**Selecting a crystal by minimum direct gap from crystals that contain germanium**

Candidates come from a set of 12 crystals that contain germanium, and PBE calculations in VASP 6.6.1 give the minimum direct gap of each in turn until one reaches 2.3 eV, within 0.1 eV. Earlier calculations give the mean nearest-neighbour distance of each candidate, as listed below.

| candidate | mean nearest-neighbour distance (Å) |
|---|---|
| ZrSiGe2O6 (P4/mmm) | 2.011 |
| GeO2 (Cc) | 1.760 |
| TiGe2SnO6 (Pmm2) | 1.975 |
| Zr2HfGeO8 (Pmm2) | 2.018 |
| Si4GeSn (Imm2) | 2.443 |
| MgZnGe2O6 (Pmc2_1) | 1.942 |
| Ti2PdPtSiGe (Pmm2) | 2.555 |
| SiGe3 (P-6m2) | 2.446 |
| GeSnN2 (R3m) | 1.969 |
| Si7Ge (P-43m) | 2.377 |
| MgCdSiGeO6 (R3) | 1.895 |
| GeSiO3 (Amm2) | 1.766 |

Among crystals that contain germanium, a larger mean nearest-neighbour distance mostly goes with a smaller minimum direct gap, according to earlier results. The search uses this to choose among the candidates. First, we calculate Zr2HfGeO8 and obtain 1.0 eV. To bring the result up toward the target, we choose a smaller mean nearest-neighbour distance: GeSiO3 with 1.766 Å, giving 2.9 eV. The last two results suggest, by a linear estimate, a mean nearest-neighbour distance of about 1.846 Å, so the next candidate is MgCdSiGeO6 (1.895 Å). Its result is 2.9 eV. This is too high, so the next candidate has a larger mean nearest-neighbour distance: ZrSiGe2O6, at 2.011 Å. It gives 1.3 eV. A straight line through the last two results puts the target at a mean nearest-neighbour distance of about 1.939 Å. Of the remaining candidates, MgZnGe2O6 comes nearest (1.942 Å) and gives 2.3 eV. That identifies the crystal in question, which ends the search after five runs.